For ZrN (rock salt), we look for the biaxial strain in the plane normal to [001] that gives a volume per atom of 12.3 Å³ (within 0.1 Å³). Calculations with PBE in the unnamed code will tell us. Our choice is limited to -1.04, 0, +1.17 and +3.33 %. Any other setting is outside what we can compute.

Run one, at -1.04 %, gives 11.9 Å³. Physics tells us that stretching a crystal usually gives it more volume. The value is too low, so we step to +1.17 %. The result is 12.3 Å³. That meets the tolerance. No further runs are needed.